This section determines the isotropic strain for which the volume per atom of Na (bcc) is 38.13 Å³ within 0.20 Å³. All runs use PBEsol in the unnamed plane-wave code. Runs are available at -3, -2.5, -2, -1.5, -1, -0.5, 0, +0.5, +1.5, +2, +2.5 and +3 % and at no intermediate or further settings.

A first run at 0 % results in 36.35 Å³. So far the result is too low. From physics, a stretched lattice has more volume per atom. Accordingly, +2 % was run next, and it gave 38.57 Å³. Drawing a straight line through the last two points puts the target near +1.60 %. The run at +1.5 %, the nearest available setting, gives 38.01 Å³. The result is within the tolerance, which ends the search. In total, three runs were needed.